## Screening crystals that contain hafnium for a target elastic constant C44

Worked exercise: from a list of 10 crystals that contain hafnium, identify one with an elastic constant C44 of 101.29 GPa, give or take 4.00 GPa. The calculations use SevenNet-0 in SevenNet 0.13.0 and are done one by one.

The table below gives the volume per atom of each candidate, taken from earlier calculations.

```
candidate,structure,volume per atom (Å³)
HfGe,rock salt,20.0
ZrHfN2,P4/mmm,12.0
Ba2HfTaO6,Fm-3m,14.5
Sr4Hf3O10,I4/mmm,14.7
HfTiSO,P3m1,13.7
ZrHf2TiN4,R3m,11.3
Zr2HfN3,P-3m1,12.1
Hf2Co12P7,P-6,11.6
Hf3WC4,R-3m,12.0
HfTiN2,P-3m1,10.7
```

Previous results for crystals that contain hafnium suggest that a larger volume per atom generally accompanies a lower elastic constant C44. The choice of candidate is guided by this.

We begin with ZrHf2TiN4, and its elastic constant C44 is found to be 137.60 GPa.

That is too high, so we turn to a crystal with a larger volume per atom: HfTiSO, whose volume per atom is 13.7 Å³. It gives 30.72 GPa.

Drawing a straight line through the two most recent results, we expect the target near a volume per atom of 12.1 Å³. The closest remaining candidate is Zr2HfN3, at 12.1 Å³, which yields 121.29 GPa.

The search closes without a result. Both the rule used to choose candidates and the values computed so far point to a volume per atom in the interval from 12.1 Å³ to 13.7 Å³, and no candidate left untested lies in it. Of the crystals examined, Zr2HfN3 came closest, at 121.29 GPa.